## Finding the pressure that gives KYS2 (R-3m) a wanted volume per atom

Our aim is to tune the pressure until the volume per atom of KYS2 (R-3m) equals 24.13 Å³ within 0.10 Å³, with every step computed using r2SCAN in VASP. In answering it, we can draw only on calculations at 0, 2, 4 and 6 GPa, the settings at which runs are possible.

Starting at 0 GPa, we obtain 25.88 Å³.
The result up to this point is too high. It is known that pressure lowers the volume per atom, so the setting has to be shifted accordingly, and with 2 GPa the calculation gives 24.89 Å³.
From the last two points, a straight line hits the target at about 3.5 GPa. Running at 4 GPa, as close as the settings allow, yields 24.11 Å³.
With this result inside the tolerance, the search stops, having taken three runs in total.